We are looking for a crystal with a transverse speed of sound of 2.9 km/s, within 0.1 km/s, among 12 crystals that contain arsenic. The transverse speed of sound of each candidate is calculated with PET-OMAD-S in UPET 0.3.1, one by one. The mean nearest-neighbour distance of every candidate is known from previous calculations. Here they are:

| candidate | mean nearest-neighbour distance (Å) |
|---|---|
| K2Ca2SbAs (P4mm) | 3.129 |
| In5SbAs2P2 (R3m) | 2.602 |
| Li2TaAsO6 (R-3) | 1.890 |
| Mg6Sb3As (Cm) | 2.780 |
| In3AgSbAsSe2 (Pm) | 2.641 |
| In2CdSnAs3P (Cc) | 2.575 |
| AlIn5As2N4 (Cm) | 2.147 |
| Cd2As3P (C2) | 2.434 |
| Ga2InAs3 (P3m1) | 2.481 |
| As2Se5 (Fdd2) | 2.368 |
| InBSbAs (R3m) | 2.269 |
| Y2BiAs (P4/mmm) | 3.004 |

For crystals that contain arsenic, earlier results show that mean nearest-neighbour distance and transverse speed of sound tend to move in opposite directions: a larger mean nearest-neighbour distance mostly means a lower transverse speed of sound. We use this to pick the next candidate.

First up is Ga2InAs3, and its transverse speed of sound is 2.4 km/s. The value lies below the target. A crystal with a smaller mean nearest-neighbour distance should help, so InBSbAs (2.269 Å) is next, giving 2.5 km/s. The result is below the target, so we turn to a crystal with a smaller mean nearest-neighbour distance, namely AlIn5As2N4 (2.147 Å), which gives 2.6 km/s. Since the value falls short, we look for a smaller mean nearest-neighbour distance and choose Li2TaAsO6, with 1.890 Å. Its result is 4.1 km/s. After four runs, the search comes up empty. Going by the results so far and the rule that guided the search, the crystal we want should have a mean nearest-neighbour distance between 1.890 Å and 2.147 Å, yet none of the remaining candidates falls in that window. The closest result was that of AlIn5As2N4, at 2.6 km/s.